Using SevenNet at the SevenNet-0 level, I search 10 crystals of space group P-6m2 for an elastic constant C13 of 47.9 GPa, with a tolerance of 3.0 GPa, calculating one candidate at a time.

From earlier calculations, I have the following values of mean nearest-neighbour distance for the candidates.

```
candidate	mean nearest-neighbour distance (Å)
VMnZnAl9	2.6175
MnZnAl9W	2.6209
MnZnCrAl9	2.5987
Pd4SiGe	2.5642
Zr4AlGeC2	2.4808
NbCo6Mo	2.4883
Sc4AgPb	2.9642
Co4GeP	2.3299
In3Cu5	2.5593
Co3Cu	2.4907
```

Earlier results for crystals of space group P-6m2 show that those with a larger mean nearest-neighbour distance mostly have a lower elastic constant C13. I use this trend to guide the choice of the next candidate.

1. I begin with Pd4SiGe and find an elastic constant C13 of 130.9 GPa.
2. The result exceeds the target. I therefore choose Sc4AgPb, whose mean nearest-neighbour distance is larger at 2.9642 Å, and obtain 48.2 GPa.

This crystal is the one sought, as its value is close enough to 47.9 GPa to meet the tolerance.